Using rev-vdW-DF2 in VASP, I searched for the biaxial strain in the (0001) plane at which the calculated density of Al2In2SbN3 (P3m1) equals 5.67 g/cm³ to within 0.01 g/cm³. Calculations can be carried out only at the following settings: -3, -2, -1 and 0 %.

The initial calculation at 0 % resulted in 5.57 g/cm³.

Given that stretching a crystal usually lowers its density, and that the value so far was too low, the appropriate next setting was -1 %. At this setting I found 5.66 g/cm³. This lies within the tolerance around the target of 5.67 g/cm³, so I ended the search after two runs.